The biaxial strain in the (11-20) plane at which BN (wurtzite) has a density of 3.416 g/cm³ (tolerance 0.010 g/cm³) is determined from a series of PBEsol calculations with GPAW 26.7.0. Calculations are available only at -1.6, -0.8, 0, +0.8 and +1.6 %.

The search begins at 0 % with a result of 3.510 g/cm³.

The result is too high. The next setting, +1.6 %, was taken on the side indicated by the fact that stretching a crystal usually lowers its density. It gave 3.411 g/cm³. The value of 3.411 g/cm³ at +1.6 % lies within the tolerance, and the search ends after two runs.